### Finding the biaxial strain in the (110) plane that brings Cs3Sb (Fm-3m) to a chosen volume per atom

This search asks which biaxial strain in the (110) plane gives Cs3Sb (Fm-3m) a volume per atom of 51.533 Å³, to within 0.090 Å³. Each step is a PBE calculation in GPAW 26.7.0. We can compute the crystal only at 0, +0.8, +1.6 and +2.4 %.

The search opens at 0 % with a result of 50.901 Å³.

The value so far is too low. Since stretching a crystal usually gives it more volume, the next run moves to +1.6 %, which gives 52.069 Å³.

Drawing a straight line through the two latest points puts the target near +0.87 %. At +0.8 %, the nearest setting we can use, the value is 51.487 Å³.

That is within the tolerance, so the search stops here.